We want to find the biaxial strain in the (10-10) plane at which the minimum direct gap of AlGaO3 (R32) reaches 3.95 eV, within 0.01 eV. To answer this, we run PBE calculations in CP2K. Calculations can be run only at the settings -3.6, -2.4, -1.2 and 0 %.

A first run at 0 % gives a value of 3.75 eV. Since the first run sat at an extreme setting and gave too low a value, only one direction is left to search. The next run used -1.2 %. It gave 3.86 eV. By a linear estimate through the last two runs, the target lies near -2.2 %. The run at -2.4 %, the nearest available setting, gives 3.95 eV. With 3.95 eV at -2.4 %, the target of 3.95 eV is met. This took three runs in all.

The table below lists all the runs described above, in the order in which they were carried out.

\begin{tabular}{lr}
\hline
strain (\%) & minimum direct gap (eV) \\
\hline
0 & 3.75 \\
-1.2 & 3.86 \\
-2.4 & 3.95 \\
\hline
\end{tabular}